The task: find, among 11 crystals that contain magnesium, a crystal whose band gap equals 2.7 eV to within 0.1 eV. r2SCAN calculations in the unnamed plane-wave code handle one candidate at a time. Earlier calculations supply the mean nearest-neighbour distance for all candidates. We list them in the table below.

```
candidate             mean nearest-neighbour distance (Å)
MgCd3Se4 (P-43m)                                   2.6074
Mg2AlInP2O10 (P2_1)                                1.6596
Mg2ZnCdSe4 (P4/mmm)                                2.7510
MgZnO2 (C2/c)                                      2.1084
MgCdS2 (I-42d)                                     2.4730
CaMgSe2 (C2/m)                                     2.6799
Mg2Si (antifluorite)                               2.7444
MgZn (WC type)                                     2.8459
MgSn2P2 (R-3m)                                     2.6898
Mg2Sn (antifluorite)                               2.9277
MgZnCdTe3 (Imm2)                                   2.7376
```

We let earlier results guide the choice: for crystals that contain magnesium, the band gap is mostly smaller where the mean nearest-neighbour distance is larger.

1. A first calculation for MgZnCdTe3 yields 1.8 eV.
2. That is too low, so we take a crystal with a smaller mean nearest-neighbour distance: MgCdS2, with 2.4730 Å. It gives 2.7 eV.

The search ends with MgCdS2, which gives 2.7 eV and meets the target of 2.7 eV.